We wish to determine the pressure that brings the volume per atom of Ca2ZrTiO6 (P4/mmm) to 12.552 Å³, to within 0.030 Å³. The calculations are made in VASP 6.6.1 with r2SCAN. It should be kept in mind that runs are possible at 0, 2, 4 and 8 GPa and at no other settings.

We begin at 0 GPa and obtain 12.702 Å³. Our result is too high, and we use what is known to decide the next step. As pressure lowers the volume per atom, the appropriate setting is 4 GPa. With it we obtain 12.434 Å³. A straight line through the last two results reaches the target at about 2.2 GPa. The nearest available setting is 2 GPa, which gives 12.564 Å³. With this result the target is met within the tolerance. In total the search required three runs.